Worked example: searching films with (110) faces for a target electron affinity

The task: among 13 films with (110) faces, find one with an electron affinity of 2.556 eV, give or take 0.090 eV. Each candidate is calculated separately with LDA, using CP2K. The atomic positions and cell shapes were taken from a relaxation with PBE.

From earlier calculations we already know the band gap of every candidate:

| candidate | crystal structure | film | band gap (eV) |
|---|---|---|---|
| ScN(110) | rock salt | 9.6 Å | 0.4 |
| MgZnTe2(110) | Pmc2_1 | 3.9 Å | 2.4 |
| CsTlICl(110) | P4mm | 3.5 Å | 2.8 |
| SiGe(110) | zinc blende | 21.8 Å, H-capped | 0.8 |
| Y2Si2O7(110) | C2/m | 16.3 Å | 4.1 |
| BN(110) | zinc blende | 6.4 Å | 2.1 |
| LaB5C(110) | P4mm | 5.9 Å | 0.2 |
| SiC(110) | zinc blende | 4.6 Å, H-capped | 2.7 |
| ZnO(110) | zinc blende | 4.9 Å | 1.5 |
| Sc2AlN3(110) | I4/mmm | 8.8 Å | 0.6 |
| Cs2KScCl6(110) | Fm-3m | 15.7 Å | 3.6 |
| BAs(110) | zinc blende | 20.4 Å | 0.4 |
| Y2Sc2InN5(110) | I4/mmm | 4.7 Å | 0.3 |

This trend holds for films with (110) faces in earlier results: a larger band gap mostly comes with a smaller electron affinity. It helps us decide which candidate to try. The first candidate is BAs(110). Its electron affinity comes out as 4.869 eV. Since the result exceeds the target, the next candidate has a larger band gap. This is Cs2KScCl6(110) (3.6 eV), which gives 3.020 eV. That's above the target. Next is Y2Si2O7(110), whose band gap is larger at 4.1 eV, and it gives 2.598 eV. The result is close enough, so the search can stop here with this crystal.